### Tuning the mean nearest-neighbour distance of HfNiSi2 (Pmn2_1) by biaxial strain in the (001) plane

The question is at which biaxial strain in the (001) plane the mean nearest-neighbour distance of HfNiSi2 (Pmn2_1) comes to 2.501 Å to within 0.002 Å. It is answered by calculations with PET-OMat-S in UPET. No setting other than 0, +0.75, +1.5 and +2.25 % can be used in the runs.

Run 1, at 0 %, gives 2.466 Å.

The current result is too low. It is known that stretching a crystal usually moves its atoms apart, so the search moves to +0.75 %, where the value is 2.478 Å.

A straight line through the last two runs reaches the target at about +2.19 %. The nearest available setting is +2.25 %, which gives 2.501 Å.

This meets the target of 2.501 Å within the tolerance, and the search stops here.